Question: which of the 8 crystals that contain cobalt has a formation energy of -1.26 eV/atom, within 0.05 eV/atom? I calculate the formation energy with PBEsol in GPAW 26.7.0, one candidate at a time. For each candidate the mean nearest-neighbour distance is already known from earlier calculations, as follows.

| candidate | mean nearest-neighbour distance (Å) |
|---|---|
| CoCuF8 (C2) | 1.763 |
| Hf2CoRu3Si4 (C222) | 2.430 |
| FeCo (WC type) | 2.398 |
| Cr2FeCoO6 (R3) | 1.922 |
| Co3Ir (Pmm2) | 2.496 |
| Fe3Co (Pmma) | 2.431 |
| Co2NiIr (P4/mmm) | 2.489 |
| AlCoRu (Cmcm) | 2.454 |

In earlier results for crystals that contain cobalt, mean nearest-neighbour distances and formation energies mostly rise together, a larger mean nearest-neighbour distance with a higher formation energy. That guides which candidate I try.

I start with Fe3Co: -0.02 eV/atom. Too high. I switch to a smaller mean nearest-neighbour distance, choosing CoCuF8 at 1.763 Å: -1.24 eV/atom. This is the crystal sought. Search finished after two runs.